Target: a band gap of 0.59 eV, within 0.02 eV. The candidates are 9 films with (10-10) faces that contain arsenic. We run PBE calculations in the unnamed plane-wave code, one crystal after another.

Earlier calculations cover the mean nearest-neighbour distance of each candidate. The values are collected in this table.

| candidate | crystal structure | film | mean nearest-neighbour distance (Å) |
|---|---|---|---|
| Ga5InAs3P3(10-10) | P31m | 6.0 Å | 2.4005 |
| Ga6Sb3AsP2(10-10) | P31m | 6.2 Å | 2.4544 |
| In6SbAs2P3(10-10) | P31m | 19.5 Å | 2.6112 |
| NbMoAs2(10-10) | P-3m1 | 5.8 Å | 2.5921 |
| GaAs(10-10) | wurtzite | 17.5 Å | 2.4635 |
| AlAs(10-10) | wurtzite | 6.9 Å | 2.4244 |
| CaLiAs(10-10) | P-62m | 6.2 Å | 2.7380 |
| In6Sb3AsP2(10-10) | P31m | 6.7 Å | 2.6504 |
| Al5GaAs6(10-10) | P31m | 6.1 Å | 2.4535 |

We pick candidates using earlier results for films with (10-10) faces that contain arsenic. In that group, a larger mean nearest-neighbour distance mostly means a smaller band gap. The search begins with Al5GaAs6(10-10), which gives 0.92 eV. Above target. The next choice is NbMoAs2(10-10), with a larger mean nearest-neighbour distance of 2.5921 Å. Its result is 0.00 eV. From a linear estimate, the target sits at a mean nearest-neighbour distance of about 2.5032 Å. GaAs(10-10) (2.4635 Å) is the closest candidate left. We get 0.59 eV. The result is close enough to the target. So this crystal is the one we wanted.